Crystals of four elements: search by mean nearest-neighbour distance

Target: mean nearest-neighbour distance = 2.689 Å ± 0.020 Å. Candidates: 9 crystals of four elements. Method: PET-MAD-S 1.6 in UPET, one candidate per run.

The mean atomic mass of each candidate is already known and is listed below.

| candidate | structure | mean atomic mass (u) |
|---|---|---|
| HfSi3Pb2N8 | C2 | 56.37 |
| Sr2ScVO6 | P4/mmm | 36.71 |
| AgAuPd2Sn | P3m1 | 127.28 |
| SnPb5Se3S3 | Cm | 123.98 |
| WMoSiB | P3m1 | 79.67 |
| K2CaZnF6 | P4/mmm | 29.76 |
| ScAl2GaSb4 | Cm | 81.96 |
| W2Mo2Si5Ge3 | Pm | 76.49 |
| Nb4SiCN2 | I4/mmm | 54.97 |

Among crystals of four elements, a higher mean atomic mass has in earlier results mostly gone with a larger mean nearest-neighbour distance. The choice of candidates follows this rule.

Starting with Sr2ScVO6, the calculated mean nearest-neighbour distance is 2.074 Å. The value is below the target, which calls for a higher mean atomic mass. ScAl2GaSb4, at 81.96 u, gives 2.684 Å. With this result the crystal matches the target of 2.689 Å within the tolerance, and the search stops.